# Finding the biaxial strain in the (001) plane that gives Si2CO6 (C2) the wanted band gap

The goal is a band gap of 8.10 eV for Si2CO6 (C2), within 0.01 eV. We vary the biaxial strain in the (001) plane and calculate each setting with HSE06 in Quantum ESPRESSO. All structures come from a prior relaxation with PBEsol. We pick the answer from 0, +0.5, +1 and +1.5 %, because those are the only settings we can run.

We begin with +0.5 %, which gives 8.13 eV.

Since the value is too high and one point gives no direction, we add a run at +1 %, which yields 8.10 eV. That is close enough to the target of 8.10 eV, and the search ends.